This section searches 12 point defects in crystals that contain gallium for a crystal with a change in volume per atom of -0.75 %, to within 0.10 %. Each candidate in turn is calculated in GPAW 26.7.0 with PBEsol. For every candidate the distance to the site's neighbours is already known from earlier calculations. The table below collects these values.

\begin{tabular}{lrrr}
\hline
candidate & crystal structure & defect & mean distance to neighbours (Å) \\
\hline
Nb4GaSe8 & F-43m & 12.5\% Te & 2.70 \\
GaAs & zinc blende & Te-doped, cell of 32 atoms & 2.70 \\
GaInS3 & R32 & Sn-doped, cell of 30 atoms & 2.63 \\
Ti3Ga4Mo3 & Amm2 & 12.5\% Si & 2.56 \\
YGa3 & Cu3Au type & La-doped, cell of 32 atoms & 3.04 \\
Ga3Sb2As & Pm & Sn-doped, cell of 24 atoms & 2.79 \\
LiGa2Pt & Heusler & Sn-doped, cell of 32 atoms & 2.73 \\
SrGaCu2 & R-3m & 12.5\% Cd & 2.56 \\
Li2AlGa2Ge & Cm & Pb-doped, cell of 24 atoms & 2.86 \\
Ga2In2SbAs3 & R3m & Hg-doped, cell of 32 atoms & 2.61 \\
MgGaAu & P-62m & Ag-doped, cell of 27 atoms & 2.74 \\
Ga2InAs3 & Pmm2 & Be-doped, cell of 24 atoms & 2.29 \\
\hline
\end{tabular}

Previous results for point defects in crystals that contain gallium indicate that a larger distance to the site's neighbours mostly comes with a larger change in volume per atom. Candidates are chosen with this in mind. A first calculation, for Sn-doped GaInS3, yields a change in volume per atom of 0.89 %. Above the target as it is, this result calls for a crystal with a smaller distance to the site's neighbours. The choice falls on Ti3Ga4Mo3 with 12.5% Si, with 2.56 Å, which gives -0.78 %. With this result inside the tolerance, the search among the crystals stops here.